## Crystals that contain oxygen: search by density

Among 11 crystals that contain oxygen, we look for a density of 6.5 g/cm³, within 0.1 g/cm³. One candidate at a time, MACE-MPA-0 calculations in MACE 0.3.16 give the density. For each candidate we already know the mean atomic mass, as listed below.

| candidate | structure | mean atomic mass (u) |
|---|---|---|
| KSn2BiO6 | Pmm2 | 58.15 |
| Li2Co3SbO8 | R-3m | 31.46 |
| Zr3TiO8 | Pmmm | 37.46 |
| BaSrPb2O6 | P4/mmm | 73.53 |
| LaYIn2O6 | P3m1 | 55.35 |
| Ba3SrO4 | Pm-3m | 70.45 |
| Hf2SnO6 | P-3m1 | 63.52 |
| Sr3CdPtO6 | R-3c | 60.58 |
| CrWO6 | Amm2 | 41.48 |
| Mg3Al2SnO8 | Cm | 26.68 |
| NdRuO3 | cubic perovskite | 58.66 |

Earlier results for crystals that contain oxygen suggest a rule of thumb. If the mean atomic mass is higher, the density is mostly higher as well, and this steers the search.

Our first calculation, for KSn2BiO6, yields 6.8 g/cm³. We need a lower result, so we take CrWO6, with a lower mean atomic mass of 41.48 u. The calculation gives 5.0 g/cm³. A straight line through the last two results puts the target at a mean atomic mass of about 55.37 u. Of the crystals left, LaYIn2O6 comes nearest, with 55.35 u. It gives 6.6 g/cm³. The search therefore ends with this crystal as the one we are looking for.